This search covers 10 crystals that contain zinc. The aim is a volume per atom of 11.4 Å³, with a tolerance of 0.5 Å³, and the volume per atom is computed with MACE-MPA-0 in MACE for one candidate at a time.

The mean atomic mass is already known for each candidate and is listed in the table below.

| candidate | mean atomic mass (u) |
|---|---|
| CaZn2As2 (P-3m1) | 64 |
| ZnCo (WC type) | 62 |
| ZnGa2O4 (spinel) | 38 |
| Zn3HgSe4 (Cm) | 89 |
| Zn4HgS5 (R3m) | 62 |
| Zn4Al7Ga (R3m) | 43 |
| Zn4TeSe2S (P3m1) | 72 |
| Ba2ZnWO6 (Fm-3m) | 62 |
| MgZr2ZnO6 (Cm) | 37 |
| ScZnTl (P6_3/mmc) | 105 |

Among crystals that contain zinc, a higher mean atomic mass has mostly gone together with a larger volume per atom in earlier results. That trend helps decide which candidate to try next.

For the first candidate, Zn4TeSe2S, the result is 24.3 Å³.

Too high. We therefore moved to a lower mean atomic mass and took MgZr2ZnO6, with 37 u. It yields 11.5 Å³.

This is within the tolerance, so this crystal is the one sought.